The aim is to find the pressure at which the density of MnNiRhSn (F-43m) equals 10.261 g/cm³ to within 0.050 g/cm³. Calculations were performed with PBEsol in VASP 6.6.1. The computed settings are restricted to 0, 5, 10, 15 and 20 GPa.

At 0 GPa, the first calculation yields 9.782 g/cm³. It is known that pressure raises the density. As the value so far is too low, the next run used 5 GPa and yielded 10.044 g/cm³.

A straight line through the last two runs reaches the target at about 9.1 GPa. The nearest available setting is 10 GPa, which gives 10.282 g/cm³. This is within the tolerance, and the search ends after three runs.